The aim here is to find the share of Hf replaced by Ti at which the density of HfSe2 (P2_1/c) reaches 7.702 g/cm³, within 0.100 g/cm³. Calculations with PBEsol in the unnamed code provide the answer. Because runs can only be performed at 0, 25, 50, 75 and 100 %, the question comes down to choosing among these settings.

The first run, at 100 %, gives 5.654 g/cm³. Since the opening run was already at an extreme setting and fell short, the search could only move in one direction from there. It turned next to 50 %, which yields 7.086 g/cm³. A straight line through the last two runs reaches the target at about 28 %. The nearest available setting is 25 %, which gives 7.729 g/cm³. This is within the tolerance of the target value, so no further runs are needed.